For 10 crystals of space group P-6m2 that contain tungsten, the task is to find one whose Young's modulus equals 282 GPa within 8 GPa, by calculating the Young's modulus of single candidates in MACE 0.3.16 with MACE-MPA-0.

The following values of mean nearest-neighbour distance were taken from earlier calculations on the candidates.

| candidate | mean nearest-neighbour distance (Å) |
|---|---|
| Co3Ni3WMo | 2.5169 |
| Co6WMo | 2.4926 |
| HfW4C5 | 2.1975 |
| W2Mo3N5 | 2.1706 |
| CoRu2W | 2.6069 |
| TaCo6W | 2.4975 |
| Fe3W3Sn2 | 2.6020 |
| Ru6WMo | 2.6986 |
| VWN2 | 2.1141 |
| ZrWC2 | 2.2011 |

The choice of candidates is guided by earlier results for crystals of space group P-6m2 that contain tungsten, in which a larger mean nearest-neighbour distance mostly goes with a lower Young's modulus.

The search begins with Fe3W3Sn2, giving 103 GPa.

As the last result is too low, ZrWC2, with a smaller mean nearest-neighbour distance (2.2011 Å), was calculated next and gave 363 GPa.

To bring the value down, the search moved to a larger mean nearest-neighbour distance: TaCo6W, with 2.4975 Å, gave 287 GPa.

This crystal reproduces 282 GPa within the tolerance and is therefore the one that was looked for.